# Search over strain along [0001] under uniaxial stress for the target mean nearest-neighbour distance of Ti2SnC (P6_3/mmc)

This entry tracks a search for the strain along [0001] under uniaxial stress that brings the mean nearest-neighbour distance of Ti2SnC (P6_3/mmc) to 2.320 Å, within 0.001 Å, using LDA calculations in VASP 6.6.1. Bear in mind that we can only look at -2, -1, 0, +1 and +2 %, since those are the settings for which runs can be done here.

At 0 %, the starting point, the result is 2.310 Å. The value so far is too low. Since stretching a crystal usually moves its atoms apart, the next setting to try is +2 %, which gives 2.320 Å. That is close enough to the target of 2.320 Å, and the search ends.